At which share of Ga replaced by Al does the density of GaAs (zinc blende) reach 4.535 g/cm³, within 0.080 g/cm³? We answer this with PBEsol calculations in VASP. We can only run the calculations at 0, 25, 50, 75 and 100 %.

We start at 25 % and get 4.891 g/cm³. Too high so far. To learn which way to move, we add a run at 0 %, which gives 5.297 g/cm³. A straight line through the last two runs reaches the target at about 47 %. The nearest available setting is 50 %, which gives 4.487 g/cm³. That result is close enough to the target of 4.535 g/cm³, and we stop after three runs.